Target minimum direct gap within crystals that contain lead

Task: among 10 crystals that contain lead, find one with a minimum direct gap of 3.93 eV to within 0.10 eV. Candidates are calculated one after another with HSE06@PBE in GPAW. Structures come from an earlier relaxation with PBE.

For guidance, the mean atomic mass of each candidate, already known:

```
candidate           mean atomic mass (u)
Li2SnPbI6 (P4/m)                  110.12
CaZr2PbO6 (Pmm2)                   52.57
MgPb4Te2Se3 (Cm)                  134.52
BaSn2PbO6 (Amm2)                   67.79
Ba2SnPbO6 (C2/m)                   69.66
MoPbO4 (I4_1/a)                    61.19
SrPbF4 (R-3m)                      61.80
BaPbAsI (Pmm2)                    136.59
PbSeO3 (P2_1/m)                    66.83
Cs2RbPb3I9 (P-3m1)                141.00
```

The choice is guided by earlier results for crystals that contain lead, where a higher mean atomic mass mostly came with a smaller minimum direct gap.

1. MoPbO4 goes first and gives 4.28 eV.
2. Since the value exceeds the target, the next candidate is BaSn2PbO6, whose mean atomic mass is higher at 67.79 u. Its result is 2.93 eV.
3. A straight line through the last two results puts the target at a mean atomic mass of about 62.90 u. Of those left, SrPbF4 (61.80 u) is closest, and it gives 6.33 eV.
4. Drawing a straight line through the two latest points suggests a mean atomic mass near 66.03 u. So next is PbSeO3 (66.83 u): 3.90 eV.

This is the crystal we were looking for, found after four runs.